Calculations with PBEsol in VASP show at which strain along [010] under uniaxial stress the mean nearest-neighbour distance of CuAuSn2 (Imm2) comes to 2.6380 Å, within 0.0010 Å. Only the settings -1.5, -1, -0.5 and 0 % are available for runs.

First, a run at 0 %. It gives 2.6405 Å. A value that is too high calls for a change of setting. Since stretching a crystal usually moves its atoms apart, the change went toward -0.5 %. This gave 2.6336 Å. Two neighbouring settings, -0.5 % and 0 %, bracket the target of 2.6380 Å. Their results both fall outside the tolerance. No other settings lie between them. The best is 0 %, with 2.6405 Å. Interpolating in a straight line gives about -0.18 %.